For Na2S (antifluorite), the biaxial strain in the (001) plane giving a volume per atom of 23.357 Å³ within 0.060 Å³ is located with rVV10 calculations in VASP 6.6.1. Runs are restricted to -2, -1, 0, +1 and +2 %, and no other settings can be used.

A first run is made at 0 %, giving 23.020 Å³.

It is known that stretching a crystal usually gives it more volume. With the current value too low, +2 % was therefore chosen next, and 23.658 Å³ was obtained.

Linear estimation from the last two runs gives about +1.1 %. The run is made at +1 %, the closest available, with the result 23.335 Å³.

The target of 23.357 Å³ is thus met within the tolerance, and the search is concluded after three runs.